On the pressure at which GaP (zinc blende) attains a set minimum direct gap

For GaP (zinc blende), the pressure is varied until the minimum direct gap equals 1.97 eV within 0.01 eV. All runs use PBE in Elk 10.4.9. A separate PBEsol relaxation preceded these calculations. Runs are restricted to the settings 0, 0.5, 1 and 1.5 GPa.

The search begins at 0 GPa, which gives 1.88 eV. The result from the first run, made at one end of the settings, is too low. The search is thus confined to one side, and 1 GPa follows. The value obtained is 1.98 eV.

The target is met at 1 GPa, with 1.98 eV, after two runs. Interpolation between runs puts exactly 1.97 eV at about 0.900 GPa.